**A target mean nearest-neighbour distance among crystals of four elements**

The search covers 9 crystals of four elements and seeks a mean nearest-neighbour distance of 1.973 Å, within 0.020 Å. The mean nearest-neighbour distance of each candidate is calculated separately with PBEsol+U in VASP 6.6.1.

The mean atomic mass of each candidate is already known and is listed below.

```json
[
  {"candidate": "ZnAlPSe (R3m)", "mean atomic mass (u)": 50.58},
  {"candidate": "ZnCd2Br4F2 (P4/mmm)", "mean atomic mass (u)": 71.98},
  {"candidate": "Mg2ZnCdTe4 (P3m1)", "mean atomic mass (u)": 92.10},
  {"candidate": "LuScAl2O6 (P4/mmm)", "mean atomic mass (u)": 36.99},
  {"candidate": "TiAg2MoO6 (P4/mmm)", "mean atomic mass (u)": 45.56},
  {"candidate": "Sr2ZrTiO6 (P4/mmm)", "mean atomic mass (u)": 41.03},
  {"candidate": "TiSnPb2O6 (P4/mmm)", "mean atomic mass (u)": 67.70},
  {"candidate": "Ba3MgP2O (P4/mmm)", "mean atomic mass (u)": 73.46},
  {"candidate": "ScAlCu2O4 (C2/m)", "mean atomic mass (u)": 32.88}
]
```

For crystals of four elements, earlier results indicate that the mean atomic mass and the mean nearest-neighbour distance mostly rise together: a higher mean atomic mass tends to accompany a larger mean nearest-neighbour distance. The choice of candidates follows this.

The calculation for ZnCd2Br4F2, taken first, yields 2.325 Å. The result lies above the target. The search therefore moves to TiAg2MoO6, whose mean atomic mass is lower at 45.56 u, and obtains 2.045 Å. From a linear estimate, the target corresponds to a mean atomic mass of about 38.77 u. The search continues with LuScAl2O6, whose mean atomic mass of 36.99 u is nearest, and obtains 1.963 Å. The crystal therefore meets the requirement, and no further candidate is examined.